Step by step: setting the volume per atom of CoNi2IrSi4 (Pm) with the biaxial strain in the (001) plane

We look for the biaxial strain in the (001) plane at which CoNi2IrSi4 (Pm) has a volume per atom of 12.230 Å³. A result within 0.020 Å³ of this counts as a match. All runs use PBEsol in VASP. Before we look for an answer, keep in mind that calculations can only be run at a fixed set of settings, namely -1.2, 0, +1.2 and +2.4 %.

Our first calculation is at 0 %, and the result is 12.368 Å³. The value so far is too high. We know that stretching a crystal usually gives it more volume, so the next setting should lie on the side this points to. We try -1.2 %, which gives 12.220 Å³. This is close enough to the target of 12.230 Å³, so the search ends after two runs.